Which of the crystals of space group P3m1 that contain oxygen has the wanted minimum direct gap

The task: among 11 crystals of space group P3m1 that contain oxygen, find a crystal with a minimum direct gap of 0.628 eV, within 0.100 eV. VASP with PBEsol calculates one candidate after another. Earlier calculations provide the following values of the formation energy for the candidates.

| candidate | formation energy (eV/atom) |
|---|---|
| LaY2GaO6 | -3.00 |
| MgCd2O3 | -1.54 |
| Hf2SiGeO8 | -2.69 |
| Mg3BeO4 | -2.62 |
| Mg2CdO3 | -2.09 |
| Mg4SiSnO8 | -2.51 |
| CdSn3O4 | -1.09 |
| ZrHfSiO6 | -2.93 |
| MgGeO2 | -1.68 |
| Y3ScO6 | -3.60 |
| MgSnO2 | -1.78 |

Among crystals of space group P3m1 that contain oxygen, a higher formation energy mostly goes with a smaller minimum direct gap, as earlier results show. The search uses this to choose its candidates.

A first calculation for Mg3BeO4 yields 3.921 eV. A higher formation energy should bring the value down, so we try CdSn3O4 (-1.09 eV/atom) and find 0.693 eV. This crystal is therefore the one the search looks for.